I searched 11 crystals that contain oxygen for a cohesive energy of 2.86 eV/atom, allowing 0.10 eV/atom. The calculations were made with Hartree-Fock in VASP, one candidate after another. All structures had first been relaxed with r2SCAN, and the calculations were made on those. The table below lists the mean atomic mass of each candidate, which was known beforehand:

```
candidate   structure  mean atomic mass (u)
ZnCdO2          P-4m2                  52.4
AlBiO3            R3c                  56.8
BaCaO4           Cmmm                  40.2
BaO          P6_3/mmc                  76.7
MgZnO2          P-4m2                  30.4
ZnSiO3            R3c                  28.3
TeSO6             R-3                  32.0
Li3Al2GaO6         Cm                  20.0
Ca2MgO3         P-3m1                  25.4
TeO3             R-3c                  43.9
LiAlO2          I-42d                  16.5
```

In earlier results for crystals that contain oxygen, the mean atomic masses and cohesive energies mostly move in opposite directions, a higher mean atomic mass going with a lower cohesive energy. I used this when choosing among the candidates. The first calculation, for ZnCdO2, gave 1.83 eV/atom. That is too low, so I took a crystal with a lower mean atomic mass next: MgZnO2, with a mean atomic mass of 30.4 u. It gave 2.90 eV/atom. This crystal is therefore the one sought, found after two runs.